We want to know at what pressure the mean nearest-neighbour distance of Co2Ni2Pd (R-3m) comes to 2.48 Å, give or take 0.01 Å. To find out, we run EAM in LAMMPS 22 Jul 2025. Calculations are limited to this set: 0, 5, 10 and 20 GPa.

The first setting is 20 GPa, which gives 2.43 Å.

The result so far is too low. Since pressure usually brings the atoms closer together, the next run uses 5 GPa, which gives 2.48 Å. This value is close enough to the target, and we stop after two runs.